Tuning the minimum optical phonon frequency of MoP (WC type) by pressure

The pressure giving MoP (WC type) a minimum optical phonon frequency of 342.11 cm⁻¹ (within 2.00 cm⁻¹) is sought. Each run uses PET-MAD-S 1.6 in UPET. Runs are available only at 0, 2.5, 5 and 10 GPa.

First run at 10 GPa gives 376.84 cm⁻¹. Result of the first run is above the target. That run already sat at the limit of the range, so the search can only move one way. 5 GPa gives 360.01 cm⁻¹. Estimate by straight line: −0.3 GPa. Next run at 0 GPa: 341.87 cm⁻¹. This is within the tolerance around the target of 342.11 cm⁻¹, so the search ends here after three runs.